Finding the pressure that gives ZrHf2TiS8 (P-42m) a target lattice parameter c

The task was to determine at which pressure ZrHf2TiS8 (P-42m) has a lattice parameter c of 6.0657 Å to within 0.0080 Å. I answered it with LDA runs in GPAW. My runs are restricted to a fixed set of settings, namely 0, 2.5, 5, 7.5 and 10 GPa.

At 7.5 GPa, the first result was 6.0048 Å.
The last value was too low. Because pressure usually shortens the lattice parameters, I chose 5 GPa for the next run, and it gave 6.0427 Å.
From a straight line through the last two runs I expected the target near 3.5 GPa. The run at 2.5 GPa, the nearest setting, gave 6.0842 Å.
I found no setting that gives 6.0657 Å within the tolerance. The settings 2.5 GPa and 5 GPa are adjacent, and their results lie on either side of the target without reaching it. Of the two, 2.5 GPa comes closest with 6.0842 Å. Interpolating linearly, the target would be reached at about 3.6 GPa.

For reference, I collect every run from this section below, in the order they were carried out.

```
pressure (GPa)   c (Å)
7.5             6.0048
5               6.0427
2.5             6.0842
```